### Matching a target maximum zone-centre phonon frequency without LO shift across crystals of space group Cmmm

Which of 11 crystals of space group Cmmm has a maximum zone-centre phonon frequency without LO shift of 653 cm⁻¹, within 20 cm⁻¹? We calculate the maximum zone-centre phonon frequency without LO shift one candidate at a time with SevenNet-l3i5 in SevenNet 0.13.0. Below, each candidate comes with its known mean atomic mass.

| candidate | mean atomic mass (u) |
|---|---|
| ZnCuF4 | 34 |
| NbV2W3 | 124 |
| VW | 117 |
| Y3TaO7 | 51 |
| Ga4TeSeO4 | 55 |
| Ba2SrTi3O9 | 43 |
| ScNbO4 | 34 |
| Hf3SnO8 | 65 |
| In4SbAs3 | 101 |
| AgIr | 150 |
| TaCrS4 | 60 |

Earlier results for crystals of space group Cmmm show that those with a higher mean atomic mass mostly have a lower maximum zone-centre phonon frequency without LO shift. We use this to guide the choice.

1. Our first calculation, for VW, yields 237 cm⁻¹.
2. Since the value is too low, we try Ba2SrTi3O9, which has a lower mean atomic mass (43 u). It gives 704 cm⁻¹.
3. From the last two points, a straight line gave about 51 u for the mean atomic mass at the target. Y3TaO7, with 51 u, was nearest among those left and gave 725 cm⁻¹.
4. The result for Y3TaO7 moves away from the target, against the rule of thumb, so the mean atomic mass does not decide everything. We need a lower result, so we take Hf3SnO8, with a higher mean atomic mass of 65 u. The calculation gives 657 cm⁻¹.

This crystal matches the target of 653 cm⁻¹, and the search ends.